Search among crystals of space group R-3m for a target volume per atom

Among 8 crystals of space group R-3m, we looked for a volume per atom of 18.59 Å³ to within 0.50 Å³, calculating one candidate at a time with r2SCAN in VASP. Each candidate's mean atomic mass was available before the search:

| candidate | mean atomic mass (u) |
|---|---|
| NaLaO2 | 48.5 |
| GaAs | 72.3 |
| TiAl3Co3W | 61.2 |
| TiCrC2 | 31.0 |
| HgPbS2 | 118.0 |
| HfTa2Nb2C5 | 78.6 |
| LaGe2BiO6 | 58.9 |
| LiBi | 108.0 |

Earlier results had shown that, for crystals of space group R-3m, the mean atomic mass and volume per atom mostly rise together, a higher mean atomic mass going with a larger volume per atom. This informed the choice.

1. First calculated was GaAs, with a volume per atom of 23.12 Å³.
2. Since the result was too high, we chose NaLaO2, with a lower mean atomic mass (48.5 u). Its result was 15.96 Å³.
3. The last two results, on a straight line, pointed to a mean atomic mass of about 57.2 u. Among those left, LaGe2BiO6 (58.9 u) was nearest. Its result was 18.55 Å³.

This crystal met 18.59 Å³, which ended the search after three runs.